Among 10 crystals that contain phosphorus, I looked for one with a minimum direct gap of 0.40 eV within 0.05 eV, calculating the minimum direct gap with vdW-DF-cx in SIESTA for one candidate at a time. For the geometries, I used structures relaxed beforehand with a different method, PBE+D3(BJ).

The table below gives the known mean atomic mass of every candidate.

| candidate | mean atomic mass (u) |
|---|---|
| Al3B3P2N4 (Amm2) | 19.28 |
| ZrPtP2Cl2 (Pm) | 69.86 |
| NiPS3 (C2/m) | 37.17 |
| AlB3PN3 (Pmm2) | 16.55 |
| ScB7P8 (P-6m2) | 23.03 |
| InB3PN3 (Pmm2) | 27.53 |
| LuAgPF (R3m) | 83.20 |
| AlB3P4 (Imm2) | 22.91 |
| AlGa7P8 (P-6m2) | 47.68 |
| GaB3PN3 (Pmm2) | 21.89 |

Earlier results for crystals that contain phosphorus show that those with a higher mean atomic mass mostly have a smaller minimum direct gap. I used this trend to guide the choice of candidates.

I started the search with AlB3P4, whose minimum direct gap came out as 0.67 eV. This is too high, so I turned to a crystal with a higher mean atomic mass: InB3PN3, whose mean atomic mass is 27.53 u. It gave 0.40 eV. This agrees with 0.40 eV within the tolerance, so no further candidates needed to be examined.